Finding the biaxial strain in the (001) plane that gives RbNbO3 (Amm2) a target volume per atom

At which biaxial strain in the (001) plane does the volume per atom of RbNbO3 (Amm2) reach 13.23 Å³, within 0.03 Å³? We answer this with PBEsol calculations in VASP. We can only run the calculation at the following settings: -1, 0, +1 and +2 %.

The first run, at 0 %, gives 13.44 Å³. At this point the value is too high. Recall that stretching a crystal usually gives it more volume. Following this, we move to -1 %, which gives 13.25 Å³. Since this lies within the tolerance, we stop here.